Biaxial strain in the (0001) plane needed for a given volume per atom in SnPbSeS (R3m)

This search looks for the biaxial strain in the (0001) plane at which the volume per atom of SnPbSeS (R3m) comes to 25.49 Å³, to within 0.04 Å³. LDA calculations, run in SIESTA. We can compute at -1.6, -0.8, 0, +0.8 and +1.6 %, and at no setting in between.

Starting at +0.8 %: 25.86 Å³. Current result: too high. Because stretching a crystal usually gives it more volume, 0 % is the setting to try next. The run gives 25.68 Å³. A straight line through the last two runs reaches the target near -0.84 %. Nearest available setting -0.8 % gives 25.49 Å³. Close enough to the target of 25.49 Å³. Search finished.